# Pressure needed for a given lattice parameter b in TiMo (Cmmm)

Calculations with PBE, run in GPAW, were used to find the pressure that brings the lattice parameter b of TiMo (Cmmm) to 4.5453 Å, allowing a deviation of 0.0060 Å. For this question the available runs cover 0, 4, 8, 12 and 16 GPa only.

The opening run is made at 0 GPa and comes out at 4.6636 Å.

So far the result is too high. It is known that pressure usually shortens the lattice parameters, so 8 GPa is the natural next step, and it gives 4.6019 Å.

Taking a straight line through the previous two runs, the target falls at about 15.3 GPa, and the closest setting that can be used, 16 GPa, produces 4.5483 Å.

This meets the target: at 16 GPa the value is 4.5483 Å, found after three runs.

The runs described above are listed in the table below in the order in which they were made.

```
pressure (GPa)   b (Å)
0               4.6636
8               4.6019
16              4.5483
```